For MgO (rock salt), the question was at which strain along [001] under uniaxial stress its volume per atom would equal 9.27 Å³, to within 0.01 Å³. Runs with r2SCAN in VASP were made to answer it. The calculations were restricted to the settings -1, 0, +1 and +2 %, and no other values were accessible.

A first run was made at 0 % and gave 9.22 Å³. The value so far was too low. Since stretching a crystal usually gives it more volume, the next run used +2 %, which gave 9.33 Å³. A linear estimate from the last two runs put the target at about +0.9 %, so the next run was made at the nearest available setting, +1 %. It gave 9.27 Å³. That value was close enough to 9.27 Å³, and no further runs were made. In total the search took three runs.